The density of crystals of three elements: locating a chosen value

Among 11 crystals of three elements, the aim is to find one with a density of 14.2 g/cm³, within 0.2 g/cm³, by calculating the density with SevenNet-0 in SevenNet 0.13.0 for one candidate after another. Listed below is the mean atomic mass of every candidate, which is known in advance.

| candidate | structure | mean atomic mass (u) |
|---|---|---|
| K2SeBr6 | Fm-3m | 71 |
| Hf3Al3C5 | P6_3/mmc | 61 |
| HfTi2N3 | R32 | 53 |
| CoCuAu2 | C2/m | 129 |
| Zr2Hf2C | P4/mmm | 110 |
| GaFeO3 | R-3 | 35 |
| CrFeRh2 | I4/mmm | 78 |
| Zr2HfC3 | Immm | 66 |
| Mg2Zn3O5 | Imm2 | 32 |
| ScIn3N4 | Pm | 56 |
| BiAsO4 | I-4 | 58 |

Among crystals of three elements, a higher mean atomic mass has mostly gone with a higher density in earlier results, and this guides the search.

1. The search starts with Zr2Hf2C, which gives 9.5 g/cm³.
2. Too low a result calls for a higher mean atomic mass, and CoCuAu2, with 129 u, gives 14.1 g/cm³.

Since this is within the tolerance of the target value, this crystal is the one that was looked for, found after two runs.